Calculations with PBE in GPAW determine the biaxial strain in the (001) plane at which the minimum direct gap of TiSiO4 (C2) comes to 3.72 eV, within 0.01 eV. The available settings are limited to 0, +0.5, +1 and +1.5 %.

Starting at 0 % gives a value of 3.87 eV. The starting setting lay at the limit of the range, and its value exceeded the target. All remaining candidates lay on one side of it. +0.5 % was tried next and gave 3.82 eV.

A linear estimate points to roughly +1.50 %, so the next run is at the nearest setting, +1.5 %. It gives 3.72 eV. The target of 3.72 eV is met within the tolerance, and the search is complete.

The runs described above are collected below in chronological order.

```
strain (%)  minimum direct gap (eV)
0                              3.87
0.5                            3.82
1.5                            3.72
```